Finding the thickness of a film with (100) faces that gives SnO2 (rutile) a chosen band gap

Our question is at what thickness of a film with (100) faces the band gap of SnO2 (rutile) reaches 1.001 eV, allowing a tolerance of 0.020 eV. To answer it, we run calculations with PBE+D3 in CP2K. Only 4.8, 7.2, 9.5 and 11.9 Å are available as settings for the runs, and any answer must be chosen from among them.

We begin with a first run at 7.2 Å, which gives 1.260 eV. So far the result is too high. With only one point we do not know which way the setting should move, so a second run at 11.9 Å follows, giving 1.013 eV. The result lies within the tolerance, which means the search is finished. Reaching 1.001 eV took two runs.